Screening crystals that contain germanium for a target band gap

In this example we search 11 crystals that contain germanium for one with a band gap of 2.44 eV, within 0.10 eV. Each candidate's band gap is calculated in turn with r2SCAN in GPAW. These calculations start from crystal structures that had been relaxed with another method, namely PBEsol. The table below lists the mean atomic mass of each candidate, which is already known.

| candidate | structure | mean atomic mass (u) |
|---|---|---|
| Si2GeS6 | C2 | 35.7 |
| Si3Ge13 | P3m1 | 64.3 |
| CaScGeH | P-6m2 | 39.7 |
| SiGe | Ama2 | 50.4 |
| GeO2 | Pbcn | 34.9 |
| Ge3N4 | Fd-3m | 39.1 |
| CoNi3Si2Ge2 | P4mm | 54.6 |
| Ge9C | Cm | 66.6 |
| TaSi2Ge2C | P3m1 | 65.7 |
| Cd2GeSnP4 | Fmm2 | 67.5 |
| PtIr3Si3Ge | Pm | 116.1 |

Among crystals that contain germanium, a higher mean atomic mass has mostly gone with a smaller band gap in earlier results, and this helps us decide what to try next.

We begin with SiGe, which gives a band gap of 0.66 eV.

That falls short of the target, so we choose a candidate with a lower mean atomic mass, namely GeO2 at 34.9 u. The calculation gives 2.49 eV.

The result is near enough to 2.44 eV, and this crystal is the one we wanted.